Search among 10 crystals of space group P-3m1 for a transverse speed of sound of 3.9 km/s, within 0.1 km/s. Each candidate is calculated separately with PET-OMat-S, using UPET.

Previous calculations provide the mean nearest-neighbour distance of all candidates. They are collected in the following table.

\begin{tabular}{lr}
\hline
candidate & mean nearest-neighbour distance (Å) \\
\hline
Sc5TiN6 & 2.22 \\
CrNiP2 & 2.31 \\
HfTiVN3 & 2.14 \\
CoRh & 2.51 \\
Ta2NbP3 & 2.53 \\
FeCoNi2 & 2.49 \\
CoPd2Si6 & 2.40 \\
VMo3N4 & 2.14 \\
Hg2PdPt3Te6 & 2.70 \\
Cr4W3MoN8 & 2.09 \\
\hline
\end{tabular}

Within crystals of space group P-3m1, earlier results show that candidates with a larger mean nearest-neighbour distance mostly have a lower transverse speed of sound. The next candidate is chosen accordingly. First candidate: CoPd2Si6, with 2.7 km/s. Too low, so a smaller mean nearest-neighbour distance is chosen: HfTiVN3, at 2.14 Å. Result: 3.9 km/s. The result is within the tolerance, so this is the crystal that was looked for.